## Finding a target formation energy among crystals of space group Cmcm

The search covers 12 crystals of space group Cmcm. Target: a formation energy of -0.437 eV/atom, within 0.100 eV/atom. Each run is one PBE+U calculation in VASP 6.6.1 for one candidate. For every candidate, we already know the mean atomic mass:

| candidate | mean atomic mass (u) |
|---|---|
| Zr2MnO5 | 40 |
| Rb3MnCuO4 | 49 |
| Eu2Zn2Al9Ir | 62 |
| CsK2Fe2O4 | 43 |
| CsGdCdTe3 | 131 |
| Li2Gd2Si3 | 59 |
| K4MnAuO5 | 44 |
| GdGa4Cu | 83 |
| NaLi2VF8 | 20 |
| Gd5In3Cu2 | 126 |
| Li4MnO4 | 16 |
| NaZrNiF7 | 31 |

Earlier results for crystals of space group Cmcm show that a higher mean atomic mass mostly goes with a higher formation energy. This guides the choice.

The first candidate is Rb3MnCuO4. Its formation energy comes out at -1.542 eV/atom. Since the result is too low, we choose a crystal with a higher mean atomic mass. This is Eu2Zn2Al9Ir, at 62 u. Its result is -0.340 eV/atom. The result is within the tolerance of the target. We have found the crystal.